Calculations with PBE in VASP 6.6.1 are run on 13 crystals that contain arsenic in turn. The aim is a volume per atom of 28.513 Å³. The tolerance is 0.700 Å³.

The table below gives the known mean atomic mass of each candidate.

```
candidate      structure  mean atomic mass (u)
In8Sb4As3P          P3m1                   104
ZrAs2               Pnma                    80
ScGa2As3              Cm                    68
Al2In3As4P           R3m                    73
Al4As3P             Amm2                    45
GaIn3Bi2As2        P-4m2                   123
Al3BSbAs2P          Amm2                    49
Al6GaInB4As12         P1                    54
GaIn5As6              Pm                    91
Al3InAs3N             Cm                    54
Dy3Fe20As6         Fm-3m                    71
Ca2Ni12As7           P-6                    62
AlGaInAsP2          Pmm2                    58
```

Among crystals that contain arsenic, a higher mean atomic mass mostly goes with a larger volume per atom. The search uses this to choose the next candidate.

The search begins with Al2In3As4P, which gives a volume per atom of 26.436 Å³.

This result is too low. The next candidate therefore has a higher mean atomic mass. It is ZrAs2, with a mean atomic mass of 80 u. Its result is 19.382 Å³.

ZrAs2 breaks the expected tendency. Its result is further from the target than before. The mean atomic mass is therefore not the only factor. Since the value is too low, the next crystal needs a higher mean atomic mass. In8Sb4As3P has a mean atomic mass of 104 u. Its calculated value is 32.602 Å³.

Fitting a straight line to the last two results gives a mean atomic mass of about 97 u. Of the candidates left, GaIn5As6 is closest, with 91 u. It yields 28.645 Å³.

The target of 28.513 Å³ is met by this crystal. The search stops after four runs.